Find, among 12 crystals of space group Cmmm that contain fluorine, one with a minimum direct gap of 8.69 eV within 0.20 eV. Each candidate is calculated in turn with HSE06@PBE in GPAW 26.7.0. The geometries come from an earlier relaxation with another method, PBE.

The table below lists the mean atomic mass of each candidate, known in advance.

| candidate | mean atomic mass (u) |
|---|---|
| Sr3PbF8 | 51.84 |
| Ca3ZnF8 | 28.13 |
| Mg3PbF8 | 36.01 |
| Ca3MgF8 | 24.71 |
| Nb3O7F | 37.25 |
| Cs3RbF4 | 70.02 |
| Ca3PbF8 | 39.95 |
| MgHgF4 | 50.15 |
| CaMgF4 | 23.40 |
| Ta3O7F | 61.26 |
| RbNa3F4 | 28.80 |
| RbK3F4 | 34.84 |

Earlier results for crystals of space group Cmmm that contain fluorine show mean atomic mass and minimum direct gap mostly moving in opposite directions: a higher mean atomic mass, a smaller minimum direct gap. The next candidate is chosen accordingly.

Calculating Nb3O7F first yields a minimum direct gap of 4.17 eV.

This is too low, so a crystal with a lower mean atomic mass comes next: CaMgF4, with a mean atomic mass of 23.40 u. It gives 8.87 eV.

The search ends here: this crystal is the one sought, after two runs.